Problem: which of 11 crystals that contain antimony has a minimum direct gap of 1.207 eV, within 0.020 eV? We calculate the minimum direct gap one candidate at a time, with LDA in GPAW 26.7.0.

Earlier calculations give the formation energy of each candidate. The table below lists these values.

| candidate | structure | formation energy (eV/atom) |
|---|---|---|
| Zn4Si3GeSb8 | P-4 | 0.04 |
| ScNbCo2Sb2 | R3m | -0.74 |
| Al2SbP | P-4m2 | -0.32 |
| Bi5SbTe5Se4 | Cm | -0.25 |
| LuPdSb | half-Heusler | -1.11 |
| Al4SbAs3 | Amm2 | -0.36 |
| AlGaSbAs | Pmm2 | -0.24 |
| Ga3Sb2P | Imm2 | -0.19 |
| AlGa2SbP2 | I-4m2 | -0.32 |
| Al4SbAs2P | P-42m | -0.39 |
| Al2In2SbAs3 | Pm | -0.26 |

Earlier results give us a guide for crystals that contain antimony. In them, the formation energy and the minimum direct gap mostly move in opposite directions. So a higher formation energy points to a smaller minimum direct gap.

A first calculation for Zn4Si3GeSb8 yields a minimum direct gap of 0.259 eV.

Too low. Next comes ScNbCo2Sb2, with a lower formation energy of -0.74 eV/atom. It yields 1.218 eV.

The value matches the target within the tolerance. This crystal is the one sought, found after two runs.